**Adjusting biaxial strain in the (100) plane to reach a target minimum direct gap in ZrHf3S8 (C2/m)**

This entry records a search for the biaxial strain in the (100) plane at which ZrHf3S8 (C2/m) has a minimum direct gap of 0.923 eV, to within 0.006 eV. All runs use PBE+D3(BJ) in VASP 6.6.1. The accessible settings are limited to -1.5, 0, +1.5 and +3 %, and the answer is therefore confined to these values.

The series began at 0 %, with a result of 0.853 eV. As the value is too low and the direction is not yet known, a second point was calculated at -1.5 %. The result was 0.804 eV. According to a linear estimate based on the last two runs, the target lies at about +2.1 %. The nearest possible setting is +1.5 %, and it gave 0.893 eV. A linear estimate from the last two results places the target near +2.5 %. The run at +3 %, the closest setting available, gave 0.925 eV. This result falls within the accepted tolerance around the target of 0.923 eV. No further setting was tested.